This search goes through 15 crystals of space group R3m for a maximum zone-centre phonon frequency without LO shift of 627.7 cm⁻¹, within 30.0 cm⁻¹. PBE calculations in the unnamed plane-wave code treat one candidate at a time. Earlier calculations give the volume per atom of each candidate:

| candidate | volume per atom (Å³) |
|---|---|
| GaSb3As4 | 35.3 |
| ZnPbSeS | 26.6 |
| Zr2Hf2N3 | 13.7 |
| Zn2SeS | 21.8 |
| ZnAlTlO4 | 12.2 |
| Si4SnC5 | 11.6 |
| Si7SnC8 | 11.2 |
| InBSb2 | 26.8 |
| Al2Ga3As4P | 23.0 |
| SnC | 16.4 |
| HgSnCO | 17.2 |
| In3BAs2P2 | 24.1 |
| Cu3AgPt | 14.0 |
| Hg5Te3Se2 | 34.3 |
| SiGe | 21.9 |

The choice is guided by earlier results for crystals of space group R3m: where the volume per atom is larger, the maximum zone-centre phonon frequency without LO shift is mostly lower.

1. SiGe comes first. Its maximum zone-centre phonon frequency without LO shift is 397.5 cm⁻¹.
2. The result falls short of the target, so a crystal with a smaller volume per atom follows. Cu3AgPt, with 14.0 Å³, gives 238.1 cm⁻¹.
3. The result for Cu3AgPt moved away from the target, against the rule of thumb. So the volume per atom is not all that counts. The search continues. Since the value is too low, Si7SnC8 is tried next for its smaller volume per atom of 11.2 Å³. It gives 923.0 cm⁻¹.
4. Linear estimate: a volume per atom of about 12.4 Å³. Nearest remaining candidate: ZnAlTlO4, at 12.2 Å³. Result: 630.8 cm⁻¹.

A match. Search finished after four runs.